# Mean nearest-neighbour distance of ZrCl4 (P2/c) as a function of share of Cl replaced by Br

At which share of Cl replaced by Br does the mean nearest-neighbour distance of ZrCl4 (P2/c) reach 2.4224 Å, within 0.0100 Å? We answer this with PBE+D3(BJ) calculations in VASP. Settings available for runs: 0, 37.5, 50, 75 and 100 %. Intermediate values are not covered.

At 0 %, the calculation gives 2.3951 Å. 37.5 % is tried next and gives 2.4432 Å. It was the only direction left, because the first run used an extreme setting and its value was too low. Between 0 % and 37.5 % there is no further setting, and the target 2.4224 Å lies between their results. Neither is within the tolerance. The closest result is 2.4432 Å, from 37.5 %. Interpolating linearly, the target would be met at about 21 %.